The aim here is to find the pressure at which TaN (rock salt) has a mean nearest-neighbour distance of 2.219 Å, to within 0.001 Å. The runs were done with LAK in VASP. Bear in mind that we can only look at 0, 2.5, 5 and 7.5 GPa, since those are the settings for which runs can be done here.

The search begins at 5 GPa, which gives 2.208 Å. The value so far is too low. Since pressure usually brings the atoms closer together, the next setting to try is 0 GPa, which gives 2.219 Å. This is within the tolerance of the target, so the search stops here after two runs.